### Selecting by ionisation energy from a set of films that contain phosphorus

Among 13 films that contain phosphorus, one with an ionisation energy of 6.05 eV, within 0.03 eV, is to be found. Candidates are calculated one by one with r2SCAN in VASP 6.6.1.

For each candidate, the band gap is available from earlier calculations, as listed here.

```
candidate         crystal structure    film  band gap (eV)
In4CdP4Se(11-20)                R3m   8.4 Å            1.5
In2AsP(11-20)                  P3m1   8.4 Å            1.6
Al2GaAsP2(010)                 Imm2   7.8 Å            1.5
In3AsP2(11-20)                 P3m1   8.4 Å            1.5
AlP(11-20)                 wurtzite   9.7 Å            2.3
B3AsP2(11-20)                  P3m1   9.8 Å            0.7
Ga6Sb2AsP3(100)                  C2  12.3 Å            1.1
Al5As3P2(100)                 I-4m2   7.9 Å            1.6
Al3AsPN(010)                   Imm2   5.5 Å            0.2
GaBP2(11-20)                    R3m   3.5 Å            1.8
AlGa2In2P5(010)                  Cm   7.9 Å            1.6
GaP(110)                zinc blende   9.7 Å            1.3
MgGeP2(110)                   I-42d   6.1 Å            0.8
```

Among films that contain phosphorus, a larger band gap mostly goes with a higher ionisation energy, according to earlier results. This helps us choose the next candidate.

A calculation for In4CdP4Se(11-20) comes first and yields 5.52 eV. This is too low, so we turn to a crystal with a larger band gap: AlP(11-20), with 2.3 eV. It gives 6.04 eV. This is the crystal we were looking for, so the search ends after two runs.